The question here is at which biaxial strain in the (001) plane the strain normal to the plane of Ga2In6Te3Se5 (Pm) reaches 1.34 %, within 0.10 %. We answer it with calculations using r2SCAN+D3(BJ) in VASP. Keep in mind that runs exist for -2, -1, +1 and +2 % only.

A first calculation at +1 % yields −0.73 %. The value so far is too low. Since a crystal that is stretched in a plane usually gets thinner across it, the next run moves to −1 %, which gives 0.70 %. The last two runs, joined by a straight line, point to about −1.9 %. The nearest available setting is −2 %. It gives 1.39 %. This is within the tolerance, so the search stops here.

The table below lists every run described above, in the order in which it was made.

| strain (%) | normal strain (%) |
|---|---|
| 1 | −0.73 |
| −1 | 0.70 |
| −2 | 1.39 |